**Picking out a crystal of wanted band gap from crystals of three elements**

Among 15 crystals of three elements, we look for a band gap of 1.3 eV within 0.1 eV. Candidates are run one after another with HSE06 in the unnamed code. Geometries were relaxed with PBE before the runs reported here.

Each candidate's mean atomic mass is known beforehand and given below.

```
candidate  structure  mean atomic mass (u)
MgZnO2         P-6m2                 30.42
Cd2TeSe        P-4m2                107.85
YGa2N3          Immm                 45.06
Ga2AsP         P-4m2                 61.34
GaHO2           Pnma                 25.68
BaBe3O4        P-62c                 28.55
Ba3SrO4        Pm-3m                 70.45
SiSn3O8         Pmmm                 42.68
Ti3Si3N8         P-6                 24.28
ZnCuF4        I4/mcm                 34.15
Na3SbSe4       I-43m                 63.33
TiGe3O8         Immm                 32.81
YCuO2           R-3m                 46.11
ZnCuO2         P-6m2                 40.23
MgMnS2         P-4m2                 35.84
```

The choice is guided by earlier results for crystals of three elements: where the mean atomic mass is higher, the band gap is mostly smaller. The first candidate is MgMnS2, with a band gap of 4.0 eV. The value lies above the target. Next is Ba3SrO4, whose mean atomic mass of 70.45 u is higher, and it gives 3.5 eV. Too high. Moving to a higher mean atomic mass, we try Cd2TeSe (107.85 u) and get 1.3 eV. That matches the target of 1.3 eV, and the search among crystals stops here.